From a set of 13 crystals that contain nitrogen, a crystal with a transverse speed of sound of 4.3 km/s (tolerance 0.1 km/s) is sought. The calculations are carried out with PET-OMAD-S+D3(BJ) in UPET 0.3.1, for one candidate at a time.

The following table lists the candidates together with their mean atomic mass, which is already known.

| candidate | mean atomic mass (u) |
|---|---|
| SiGe4SnN8 (Pm) | 39.2 |
| In2BN3 (Cmc2_1) | 47.1 |
| Ge5SnN8 (Pm) | 42.4 |
| YSc2AlN4 (Cm) | 32.7 |
| Si5PbN8 (Pm) | 32.8 |
| Al3In5P4N4 (P3m1) | 52.2 |
| ScInN2 (P4/mmm) | 46.9 |
| AlIn3N4 (Pmm2) | 53.4 |
| Sc2Al3InN6 (Amm2) | 30.8 |
| AlCuSi2N4 (I-4) | 25.3 |
| YSc2Al2N5 (Cm) | 30.3 |
| Zn3GaBN4 (Cc) | 37.0 |
| NaAlSi2N4 (I-4) | 20.3 |

Among crystals that contain nitrogen, earlier results indicate that a higher mean atomic mass mostly goes with a lower transverse speed of sound. The choice of candidates follows this trend.

The first candidate is NaAlSi2N4, whose transverse speed of sound comes out as 4.8 km/s. That is too high, so the next candidate has a higher mean atomic mass: YSc2Al2N5, at 30.3 u. It gives 5.4 km/s. With YSc2Al2N5, the value departs from the target rather than approaching it, so the mean atomic mass cannot be the sole guide. The search is continued. With the value too high, Ge5SnN8 is chosen next for its higher mean atomic mass of 42.4 u. The calculation returns 3.4 km/s. Linear estimation from the two latest results points to a mean atomic mass near 37.0 u. The remaining candidate closest to this is Zn3GaBN4 (37.0 u), for which the result is 2.4 km/s. Contrary to expectation, Zn3GaBN4 gives a value further from the target. The mean atomic mass is evidently not the only factor, and the search proceeds. With the value too low, Sc2Al3InN6 is chosen next for its lower mean atomic mass of 30.8 u. The calculation returns 5.5 km/s. A straight line through the last two results puts the target at a mean atomic mass of about 33.2 u. Among the remaining candidates, Si5PbN8 comes nearest, with 32.8 u, and it gives 4.2 km/s. The deviation from the target is within the tolerance, which identifies this crystal as the one sought.